We want to find, among 14 crystals that contain lead, one whose effective electron mass is 0.457 mₑ to within 0.020 mₑ. Each candidate is calculated in turn with GLLB-SC in GPAW 26.7.0. All structures were first relaxed with PBE and then used as they were. We begin from the band gap of each candidate, known from earlier calculations and shown in the table below.

```
candidate     structure  band gap (eV)
SrTiSnPbO6          R3m          5.029
TiSnPb2O6           R3m          4.219
CdPbF4           P4/mmm          5.219
Pb8Te3Se4S         P3m1          1.827
Pb2SeS             Imma          1.031
MgSnPb4Se4S2       P2/m          0.461
Cs2GePbI6        P4/mmm          1.574
Cd2PbSe2S          Imm2          2.737
SiGe2PbSe5           Cm          0.468
CdPbSeS            P3m1          2.078
CdPbTe2             R3m          1.711
KPbCO3F           P-6m2          5.979
Si2Ge3PbN8           Pm          2.354
HfSnPb2S6          Pmm2          0.890
```

Earlier results help here. Among crystals that contain lead, those whose band gap is larger mostly have an effective electron mass that is larger, and this guides the choice.

The first candidate is Cd2PbSe2S, and its effective electron mass comes out as 0.420 mₑ. The value lies below the target, so the next candidate should have a larger band gap. We choose TiSnPb2O6 (4.219 eV) and obtain 0.475 mₑ. This is the crystal that was sought, so the search ends here.